# Picking from crystals that contain carbon the crystal closest to a target maximum atomic spin moment

Target: a maximum atomic spin moment of 0.35 μB, give or take 0.06 μB. Candidates: 10 crystals that contain carbon. Method: LDA in Quantum ESPRESSO 7.5, one crystal per run.

For every candidate, the density of states near the Fermi level is available from earlier calculations. They are listed below.

| candidate | structure | DOS within 0.2 eV of the Fermi level (states/eV per atom) |
|---|---|---|
| TiCrCN | P4/mmm | 0.79 |
| VC | WC type | 1.10 |
| AuRuC2O6 | R-3 | 0.52 |
| AlFe3C | Pm-3m | 1.09 |
| MnPd3B2C2 | P-6m2 | 0.36 |
| NbVC2 | P-6m2 | 0.93 |
| MnAuC2O6 | R-3 | 0.40 |
| VAuC2O6 | R-3 | 0.52 |
| TiRuCN | P4/mmm | 0.85 |
| TaCrC2 | P4/mmm | 0.78 |

Earlier results on crystals that contain carbon link the two properties. Where the density of states near the Fermi level is higher, the maximum atomic spin moment is mostly smaller, and this guides which candidate to try.

1. Starting with TiCrCN, we get a maximum atomic spin moment of 1.29 μB.
2. Above target. Next is VC, with a higher density of states near the Fermi level of 1.10 states/eV per atom. Result: 0.00 μB.
3. A linear estimate puts the required density of states near the Fermi level at about 1.02 states/eV per atom. Among the remaining crystals AlFe3C, at 1.09 states/eV per atom, is nearest. Its result is 0.37 μB.

That matches the target of 0.35 μB, so this crystal is the one, found after three runs.